One at a time, 15 films that contain aluminium are calculated with LDA in CP2K until one shows an electron affinity of 2.4 eV, within 0.1 eV. The structures used here had been relaxed beforehand with PBE.

The band gap of each candidate is known from earlier calculations and is listed below.

```
candidate             crystal structure    film  band gap (eV)
ScAlN2(11-20)                      P3m1  10.0 Å           2.23
Al2GaAs2N(100)                     Imm2   5.7 Å           0.60
Al5SbAs3P(11-20)                    R3m   8.2 Å           0.96
AlGaIn3As3N2(010)                    Cm   5.8 Å           0.51
Al3Ga3Bi2SbAs3(010)                  Cm  19.2 Å           0.30
Al3SbAsP(11-20)                    P3m1   4.1 Å           1.87
Al4GaAs5(11-20)                     R3m   6.1 Å           0.33
AlN(11-20)                     P6_3/mmc   5.0 Å           2.06
Al3Ga2As2P3(100)                   Imm2   5.9 Å           0.40
AlInCu2O4(11-20)                  P-3m1   7.8 Å           0.21
Al2CS(11-20)                        R3m   3.5 Å           1.95
Al3In3Sb2AsP3(10-10)               P31m  18.9 Å           0.35
Al2GaInN4(11-20)                   P3m1   8.1 Å           1.25
Al2Ga3As5(100)                     Imm2   4.1 Å           1.71
YSc2AlN4(11-20)                     R3m   4.8 Å           1.19
```

Since earlier results for films that contain aluminium show a larger band gap mostly going with a smaller electron affinity, the candidates are chosen accordingly.

First comes AlGaIn3As3N2(010), with an electron affinity of 4.6 eV.

That is too high, so a crystal with a larger band gap comes next: ScAlN2(11-20), whose band gap is 2.23 eV. It gives 2.3 eV.

The crystal thus meets the target within the tolerance, and the search ended.